The target is a density of 11.864 g/cm³ (within 0.004 g/cm³) for IrO2 (rutile). Calculations with HSE06 in the unnamed plane-wave code locate the required strain along [100] under uniaxial stress. Within this study, simulations are restricted to -2, -1, 0, +1 and +2 %.

We start at 0 % and obtain 11.881 g/cm³. Because stretching a crystal usually lowers its density, a result that is too high points to +2 % as the next setting. This run gives 11.846 g/cm³.

Following a straight line through the latest pair of runs points to roughly +1.0 %. The calculation at +1 % returns 11.862 g/cm³. Agreement with the target of 11.864 g/cm³ is within the tolerance, which concludes the search after three runs.